## Adjusting strain along [001] under uniaxial stress to reach a target volume per atom for FeCu2GeS4 (I-42m)

At which strain along [001] under uniaxial stress does the volume per atom of FeCu2GeS4 (I-42m) come to 18.877 Å³ within 0.009 Å³? This was determined from a series of PBE calculations performed with the unnamed plane-wave code. Runs are available at -1.6, -0.8, 0, +0.8 and +1.6 % and at no other settings.

The initial setting of −1.6 % results in 18.696 Å³. Given that stretching a crystal usually gives it more volume, and that the value found so far is too low, the search continues at 0 %. The result there is 18.783 Å³.

A linear estimate based on the last two points places the target near +1.73 %. We therefore ran at +1.6 %, the closest setting available, and obtained 18.871 Å³. With the target of 18.877 Å³ now matched within the tolerance, the search ends after three runs.